This section searches 12 films with (11-20) faces for a crystal with a surface energy of 1.355 J/m², allowing a deviation of 0.100 J/m². Calculations with MACE-MPA-0 in MACE 0.3.16 are carried out for one candidate after another. Earlier calculations give the mean nearest-neighbour distance of each candidate, as listed in the following table.

```
candidate          crystal structure   film  mean nearest-neighbour distance (Å)
Li5NCl2(11-20)                  R-3m  3.6 Å                               2.0839
GaIn2As3(11-20)                 P3m1  4.2 Å                               2.5339
LaYO3(11-20)                    P3m1  9.5 Å                               2.2670
VC(11-20)                    WC type  7.0 Å                               2.0312
ScCrC2(11-20)               P6_3/mmc  8.1 Å                               1.8291
MgMoN2(11-20)               P6_3/mmc  5.8 Å                               2.0272
Ti2O(11-20)                CdI2 type  7.4 Å                               2.0641
HfTaC2(11-20)                   R-3m  6.4 Å                               2.1222
CdPbTeS(11-20)                   R3m  6.3 Å                               2.6925
Cd2SnPb2S5(11-20)                R3m  8.0 Å                               2.6160
InN(11-20)                  wurtzite  7.1 Å                               2.1345
HfTiN2(11-20)                  P-6m2  6.1 Å                               2.0588
```

Earlier results for films with (11-20) faces indicate that the mean nearest-neighbour distance and the surface energy mostly move in opposite directions. Candidates with a larger mean nearest-neighbour distance are therefore expected to have a lower surface energy. The first candidate is LaYO3(11-20), whose surface energy comes out as 1.056 J/m². Because the last result is too low, the search moves to a crystal with a smaller mean nearest-neighbour distance, namely InN(11-20) (2.1345 Å). The result is 1.292 J/m². Since this result is within the tolerance of the target value, the search among the candidates is complete.